The aim is to find the biaxial strain in the (0001) plane at which SiC4 (R3m) has a density of 3.34 g/cm³, to within 0.01 g/cm³. Calculations were carried out with MACE-MPA-0 in MACE 0.3.16. Results can be obtained at -2, -1, 0, +1 and +2 %, but not at intermediate or further settings.

The search begins at -2 %, where the result is 3.45 g/cm³.
The result up to this point is too high. Given that stretching a crystal usually lowers its density, the setting 0 % is taken next, and it gives 3.34 g/cm³.
This result is close enough to the target, within the stated tolerance, and the search ends at this point.